This search determines the biaxial strain in its plane that brings the work function of CuTe (single layer) to 3.983 eV, within 0.009 eV. Calculations use PBE+D3 and are performed in CP2K. Runs are available only at the following settings: 0, +0.5, +1 and +1.5 %.

At 0 %, the calculated value is 3.921 eV.

Run 1 was made at an extreme setting, and its result was too low. The search therefore continues on one side only, with +1 %. Result: 4.006 eV.

A straight line through the two most recent results crosses the target at approximately +0.73 %. Calculated at +0.5 %: 3.963 eV.

Since the target of 3.983 eV lies between the results for the adjacent settings +0.5 % and +1 %, and neither is within the tolerance, the search stops here. Best result: +0.5 %, with 3.963 eV. The straight line joining both results crosses the target at roughly +0.73 %.